## Mg (hcp): lattice parameter a controlled by pressure

To locate the pressure that brings the lattice parameter a of Mg (hcp) to 3.0462 Å (tolerance 0.0080 Å), we carried out a series of MEAM calculations with LAMMPS 22 Jul 2025. Calculations are available only at the following settings: 0, 2, 4, 6 and 8 GPa.

The search started at 0 GPa with a result of 3.2090 Å. Because pressure usually shortens the lattice parameters, a value that is too high indicates on which side the target lies. The next run was therefore made at 4 GPa and yielded 3.1148 Å.

From a linear estimate based on the last two runs, the target should be reached near 6.9 GPa. The run at 6 GPa, the nearest available setting, gives 3.0792 Å. A linear estimate from the last two results places the target near 7.9 GPa. At the closest available setting, 8 GPa, we obtain 3.0482 Å. The result is within the tolerance, so no further runs were required.